PbSe (rock salt): Debye temperature controlled by share of Pb replaced by Sn

Target: a Debye temperature of 205 K ± 2 K for PbSe (rock salt). Setting varied: share of Pb replaced by Sn. Method: PBEsol, run in VASP. Only the settings 0, 25, 50, 75 and 100 % are available for runs.

A first run at 25 % yields 212 K. Too high. With one run the direction is unknown, so a second run is made at 0 %. It gives 204 K. This matches the target of 205 K within the tolerance, so the search ends after two runs. By interpolation, the setting for exactly 205 K is about 3.1 %.